Our goal here is a lattice parameter c of 15.26 Å for AsTe3H (R-3), within 0.02 Å. We vary the pressure and calculate each setting with PBE+D3(BJ) in VASP. Here the calculations cover 0, 0.5, 1 and 2 GPa and no other settings.

We start at 0 GPa and get 15.36 Å. Right now we are too high. Here the physics helps: pressure usually shortens the lattice parameters. That points us to 1 GPa, which gives 15.19 Å. If we draw a straight line through the last two points, it reaches the target near 0.59 GPa. We run the closest available setting, 0.5 GPa, and get 15.27 Å. Close enough: the result sits within the tolerance, so the search ends here.